### A wanted lattice parameter a sought among crystals of space group P4_2/mnm that contain fluorine

Among 8 crystals of space group P4_2/mnm that contain fluorine, one with a lattice parameter a of 4.69 Å, within 0.01 Å, is sought. The lattice parameter a is calculated for one candidate after another with PBE in SIESTA 5.4.2.

Values of the mean atomic mass are known for all candidates and are summarised below.

```
candidate  mean atomic mass (u)
PdF2                      48.14
MnF2                      30.98
Li2PtF6                   35.88
NiF2                      32.23
ZnF2                      34.46
Li2TiF6                   19.53
FeF2                      31.28
CrF2                      30.00
```

Earlier results for crystals of space group P4_2/mnm that contain fluorine show that a higher mean atomic mass mostly goes with a larger lattice parameter a. This is used to guide the choice.

As the first candidate, MnF2 is calculated, and its lattice parameter a comes out as 4.94 Å.

The result exceeds the target, and a candidate with a lower mean atomic mass is therefore chosen, namely Li2TiF6 (19.53 u). It yields 4.68 Å.

This crystal matches the target of 4.69 Å, and the search is stopped.